Out of 9 crystals that contain phosphorus, we want one whose transverse speed of sound comes to 2.38 km/s, with a tolerance of 0.04 km/s. The transverse speed of sound is computed with PBEsol in the unnamed code, one candidate after another.

From earlier calculations we already know the volume per atom of every candidate. The values are collected here:

| candidate | structure | volume per atom (Å³) |
|---|---|---|
| Ga4SbAsP2 | I-4 | 22.6 |
| NbAlPC | P3m1 | 15.8 |
| In6SbAs4P | Cm | 28.7 |
| AlGa3InP5 | R3m | 21.2 |
| TaNbP2 | Pmma | 15.7 |
| TaWMo2P4 | Pmm2 | 14.5 |
| Ga5AsP4 | I-4 | 20.6 |
| Ga2AsP | P3m1 | 21.3 |
| AlGa5As3PN2 | Pm | 18.0 |

The choice is guided by what earlier results show for crystals that contain phosphorus: where the volume per atom is larger, the transverse speed of sound is mostly lower.

We start with Ga2AsP, which gives 3.17 km/s. That is too high, so we move to a crystal with a larger volume per atom: In6SbAs4P, at 28.7 Å³. It gives 2.12 km/s. To bring the result up, we choose Ga4SbAsP2, whose volume per atom of 22.6 Å³ is smaller. Its result is 2.98 km/s. The search stops here with no hit. Judging from the results and the selection rule, the volume per atom of the wanted crystal should lie between 22.6 Å³ and 28.7 Å³, and no candidate left on the list has a volume per atom in that window. For reference, the nearest value came from In6SbAs4P: 2.12 km/s.